Progress report: biaxial strain in the (001) plane and the strain normal to the plane of C (diamond)

The question for C (diamond) is at which biaxial strain in the (001) plane its strain normal to the plane reaches -0.6 %, within 0.1 %. I am answering it with PBE+D3 calculations in SIESTA 5.4.2. I have set up calculations at -2.4, -1.2, +1.2 and +2.4 % only. Settings between these values are not possible.

At -2.4 % I get 0.6 %. The value so far was too high. Since a crystal that is stretched in a plane usually gets thinner across it, I moved to +1.2 %, on the side this points to, and obtained -0.3 %. A straight line through the last two runs reaches the target at about +2.4 %. The nearest available setting is +2.4 %, which gives -0.6 %. This is within the tolerance, so I stopped the search after three runs.

Below is the full list of my runs up to this point, given in the order I ran them.

| strain (%) | normal strain (%) |
|---|---|
| -2.4 | 0.6 |
| 1.2 | -0.3 |
| 2.4 | -0.6 |